The question here is at which strain along [0001] under uniaxial stress the transverse strain of AlBN2 (R3m) reaches −0.093 %, within 0.020 %. I answered it with PBEsol calculations in VASP 6.6.1. I could run the calculations only at the following settings: -1, -0.5, +0.5 and +1 %.

The starting point was −0.5 %, where the value came out as 0.084 %. The last result was too high, and because a crystal that is stretched in one direction usually shrinks across it, the following run used +0.5 %. It returned −0.081 %. Since this value lies within the tolerance, no further runs were needed, and the search took two runs in total.